At which pressure does the lattice parameter a of Fe3Pt (Cu3Au type) reach 3.647 Å, within 0.003 Å? This section answers the question with MEAM calculations in LAMMPS. Calculations are available only at 0, 3, 6, 9 and 12 GPa.

A first calculation at 0 GPa yields 3.695 Å. So far the value is too high. It is known that pressure usually shortens the lattice parameters. The next run accordingly used 6 GPa and obtained 3.661 Å. From a linear estimate through the last two points, the target lies at about 8.5 GPa. The next run therefore uses 9 GPa and gives 3.645 Å. This satisfies the tolerance around the target 3.647 Å, and the search concludes after three runs.

The table below lists all runs described above in the order in which they were carried out.

| pressure (GPa) | a (Å) |
|---|---|
| 0 | 3.695 |
| 6 | 3.661 |
| 9 | 3.645 |